The aim was to find the strain along [001] under uniaxial stress at which the volume per atom of Ta2W2Si5Ge3 (Pm) reached 14.60 Å³, within 0.02 Å³. Each run was a PET-OMAD-S calculation in UPET 0.3.1. Runs were possible only at 0, +1.2, +2.4 and +3.6 %.

A first run was made at +2.4 %, giving 14.66 Å³. The last value was too high. The next setting, 0 %, was taken from the side indicated by the fact that stretching a crystal usually gives it more volume, and the run gave 14.43 Å³.

The target was enclosed by the results at 0 % and +2.4 %, and +1.2 %, lying between them, came next. The value there was 14.55 Å³. No setting met the target. The target of 14.60 Å³ lay between the results for the neighbouring settings +1.2 % and +2.4 %, but neither result was within the tolerance. The closest was +1.2 %, with 14.55 Å³. A straight line between the two results reaches the target at about +1.7 %.